Crystals of space group P6_3/mmc: search by c-axis phonon-limited resistivity at 300 K

Problem: which of 14 crystals of space group P6_3/mmc has a c-axis phonon-limited resistivity at 300 K of 149.37 μΩ cm within 6.00 μΩ cm? The c-axis phonon-limited resistivity at 300 K is calculated one candidate at a time with PBEsol in the unnamed plane-wave code. The table lists the Drude plasma energy of each candidate as obtained in earlier calculations.

\begin{tabular}{lr}
\hline
candidate & Drude plasma energy (eV) \\
\hline
Pt & 6.9 \\
ReB2 & 6.1 \\
LaCuSi & 2.5 \\
LiAgGe & 6.4 \\
SrPtAs & 4.7 \\
Zr2S & 2.7 \\
Sc2In & 2.9 \\
Pd & 5.8 \\
Ti2Al & 3.3 \\
Ag & 8.9 \\
RuB2 & 3.6 \\
Hf2S & 3.2 \\
Rh & 8.2 \\
Ti2Ga & 3.6 \\
\hline
\end{tabular}

For crystals of space group P6_3/mmc, earlier results indicate that the c-axis phonon-limited resistivity at 300 K is mostly lower where the Drude plasma energy is higher. The search uses this as a guide.

RuB2 is calculated first. Its c-axis phonon-limited resistivity at 300 K is 15.45 μΩ cm. The result falls short of the target. The next candidate has a lower Drude plasma energy: LaCuSi (2.5 eV), giving 148.41 μΩ cm. With this result the crystal matches the target of 149.37 μΩ cm within the tolerance, and the search stops.